For Cu2HgI4 (I-42m), an in-plane stress of 0.19 GPa is wanted, with a tolerance of 0.05 GPa. The biaxial strain in the (100) plane is changed from run to run, and the in-plane stress is calculated each time with MACE-MPA-0 in MACE. It should be kept in mind that runs are possible at -2.4, -1.2, +1.2 and +2.4 % and at no other settings.

The search is started at −1.2 %, where −0.24 GPa is obtained. The result obtained so far is too low. This can be corrected by using the fact that more stretching needs more tensile stress. On that basis +1.2 % is chosen, giving 0.22 GPa.

The difference from the target, 0.19 GPa, is now within the tolerance, so the search can be ended. For exactly 0.19 GPa, a setting of about +1.04 % would be needed, if the runs are interpolated.